The search covers 15 crystals of four elements, looking for a minimum direct gap of 1.34 eV with a tolerance of 0.10 eV. Each candidate is calculated separately with M06-SX in VASP. Before these calculations, the geometries were relaxed with HSE06.

Each candidate comes with a known mean atomic mass, listed here.

| candidate | structure | mean atomic mass (u) |
|---|---|---|
| BaAgSeF | P4/nmm | 86 |
| Cd5HgSe2S4 | P3m1 | 87 |
| HgPb5Se2S4 | P-6m2 | 127 |
| YBiSeO2 | Cmcm | 82 |
| YSc2InN4 | P4mm | 44 |
| AlAgHg2S4 | I-42m | 83 |
| Zn2GaPN4 | I-4 | 36 |
| Sc2GaInN4 | P4mm | 41 |
| AlAuHg2S4 | I-42m | 94 |
| InCuSi2O6 | R3 | 33 |
| LuScAs2O8 | I-4m2 | 41 |
| Sc2AlInN4 | P4mm | 36 |
| LuScV2O8 | I-4m2 | 37 |
| ZnSnAsP | I2_12_12_1 | 72 |
| NaAlHg2S4 | I-42m | 72 |

Among crystals of four elements, a higher mean atomic mass mostly goes with a smaller minimum direct gap, according to earlier results. The search uses this trend to pick the next candidate.

Sc2AlInN4 comes first and gives 1.81 eV. The value is too high, which points to a higher mean atomic mass. The next candidate, YSc2InN4 at 44 u, gives 1.71 eV. With the result above the target, the search moves to a higher mean atomic mass and takes ZnSnAsP (72 u), which gives 1.31 eV. This crystal is the one sought, which ends the search after three runs.